Which of 9 films with (11-20) faces that contain silver has a work function of 3.76 eV, within 0.04 eV? The work function is calculated with r2SCAN in the unnamed code, one candidate at a time. Values of the mean nearest-neighbour distance from earlier calculations are given below for all candidates.

| candidate | crystal structure | film | mean nearest-neighbour distance (Å) |
|---|---|---|---|
| Al3Ag(11-20) | – | 10 Å, Ag at the surface | 2.74 |
| AgPtBi2(11-20) | P-3m1 | 8.9 Å | 2.78 |
| Zn2Al21Ag5(11-20) | – | 10 Å, Zn at the surface | 2.72 |
| Al21Ag5Hg2(11-20) | – | 10 Å, Hg at the surface | 2.74 |
| Al3Cu3Ag(11-20) | R3m | 6.9 Å | 2.55 |
| AgAuPdSn(11-20) | – | 8 Å, Ag at the surface | 2.73 |
| Ag2Pd7(11-20) | P-31m | 9.6 Å | 2.71 |
| Ag(11-20) | P6_3/mmc | 5.7 Å | 2.81 |
| Y4InAgHg2(11-20) | R-3m | 7.8 Å | 3.13 |

In earlier results for films with (11-20) faces that contain silver, the mean nearest-neighbour distance and the work function mostly move in opposite directions: a larger mean nearest-neighbour distance comes with a smaller work function. The search uses this.

The first candidate is Al21Ag5Hg2(11-20). Its work function comes out as 4.27 eV.

To bring the value down, a candidate with a larger mean nearest-neighbour distance is taken: Ag(11-20), at 2.81 Å. The result is 4.08 eV.

A value above the target calls for a larger mean nearest-neighbour distance. The choice is Y4InAgHg2(11-20), whose mean nearest-neighbour distance is 3.13 Å, and its result is 3.69 eV.

The search yields no result. By the rule of the search and the values obtained so far, the required mean nearest-neighbour distance is between 2.81 Å and 3.13 Å. The candidates not yet tried all fall outside this range. The closest value, 3.69 eV, belongs to Y4InAgHg2(11-20).